**Volume per atom of WMo (Cmmm) as a function of strain along [001] under uniaxial stress**

This entry determines the strain along [001] under uniaxial stress at which the volume per atom of WMo (Cmmm) reaches 16.058 Å³, within 0.005 Å³, using PBE calculations in SIESTA 5.4.2. Of all possible settings, only 0, +0.5, +1 and +1.5 % are covered by calculations.

At 0 %, the starting point, the result is 16.026 Å³.

At this point the value is too low. From physics, stretching a crystal usually gives it more volume, so +0.5 % comes next, with a result of 16.056 Å³. After two runs, the setting +0.5 % meets the target of 16.058 Å³ with a result of 16.056 Å³.